Biaxial strain in the (110) plane needed for the target band gap of KZnF3 (cubic perovskite)

This report tracks a search for the biaxial strain in the (110) plane that brings the band gap of KZnF3 (cubic perovskite) to 4.006 eV within 0.007 eV, using PBEsol in SIESTA. Only the settings -1.2, 0, +1.2 and +2.4 % are available for runs.

The first result, at −1.2 %, is 4.090 eV. Result of the first run: too high, at the end of the range of settings. The search therefore continues on the one remaining side, with 0 %, which gives 4.077 eV. Right direction, too short a step. We continue to +1.2 % and get 4.009 eV. This is close enough to the target, and the search ends after three runs.